The target is a lattice parameter c of 7.717 Å for KTi2BiO6 (P4/mmm), with a tolerance of 0.005 Å. The setting varied is pressure. Each run is a PET-OMat-S calculation in UPET. Runs are available only at 0, 2.5, 5 and 10 GPa.

First run: 7.815 Å at 0 GPa. The value so far is too high. It is known that pressure usually shortens the lattice parameters. The next setting is therefore 2.5 GPa. It gives 7.789 Å.

By a straight line through the last two results, the target lies at about 9.4 GPa. 10 GPa is the nearest setting that can be used. It gives 7.715 Å. This is within the tolerance of the target. The search ends.